## Volume per atom as a route to a target pressure in LaS (rock salt)

The question is at which volume per atom the pressure of LaS (rock salt) reaches −5.1 GPa, within 0.5 GPa. Calculations with LDA in VASP 6.6.1 answer it. Calculations are available only at 23.572, 23.981, 24.575, 25.077, 25.578, 26.08 and 26.581 Å³, so the answer must be chosen from these settings.

The first run, at 23.981 Å³, gives 0.0 GPa. The value so far is too high. Since a smaller volume means a higher pressure, the next run uses 24.575 Å³, which gives −2.2 GPa. A straight line through the two latest results gives about 25.36 Å³ for the target. The nearest available setting, 25.578 Å³, yields −5.3 GPa. This meets the target of −5.1 GPa within the tolerance, and no further runs are needed.